The volume per atom of SiO2 (Fd-3m) is to be brought to 19.11 Å³, within 0.60 Å³. The required share of Si replaced by Sn is found by runs with HSE06, done in VASP 6.6.1. Available settings: 0, 25, 75 and 100 %. No other settings can be run.

A first run at 75 % gives 25.05 Å³. This is too high. From one run, the direction is not known. So a second run is made at 0 %. It gives 16.86 Å³. From a linear estimate, the target is expected near 21 %. So 25 % is used, as the closest setting. The result is 19.27 Å³. With this, the tolerance is met after three runs. No further runs are made.